**Which of the crystals that contain aluminium has the formation energy we need**

This search covers 16 crystals that contain aluminium and looks for a formation energy of -1.0661 eV/atom within 0.0400 eV/atom, using PBE as implemented in SIESTA for one candidate after another. From earlier calculations we already know the mean nearest-neighbour distance of every candidate. Here they are:

| candidate | mean nearest-neighbour distance (Å) |
|---|---|
| NbAl2Ni (I-4m2) | 2.6938 |
| Al2Ga4SbN5 (P3m1) | 2.0147 |
| Al4In4BiAs7 (Imm2) | 2.5748 |
| Al3Sb2As3P2 (R3m) | 2.5070 |
| V3Al3N8 (P-6) | 1.7927 |
| AlGa2In3P6 (P3m1) | 2.4593 |
| ScAl2GaSiO8 (Cm) | 1.8541 |
| AlIn2N3 (Cmc2_1) | 2.0491 |
| Al4Ni3Cu2Ir (P3m1) | 2.4273 |
| Al3Cu (P-3m1) | 2.6841 |
| Al2RhRu (P4/mmm) | 2.6044 |
| Hf3Ti3Al2Au (Amm2) | 2.7873 |
| Al3Pt (P4/mmm) | 2.7337 |
| Al2GaInN4 (Pm) | 1.9422 |
| Al3Mo (Cu3Au type) | 2.7878 |
| AlCuAgRh (F-43m) | 2.6707 |

Earlier results tell us that for crystals that contain aluminium, the formation energy is mostly higher when the mean nearest-neighbour distance is larger. That guides the choice here.

We begin with Al4Ni3Cu2Ir and obtain -0.3599 eV/atom. Too high. The next candidate is AlIn2N3, with a smaller mean nearest-neighbour distance of 2.0491 Å, and it gives -0.4725 eV/atom. The result is above the target. We move to a smaller mean nearest-neighbour distance and pick V3Al3N8 (1.7927 Å), which gives -1.0856 eV/atom. This is within the tolerance, so the search ends with this crystal after three runs.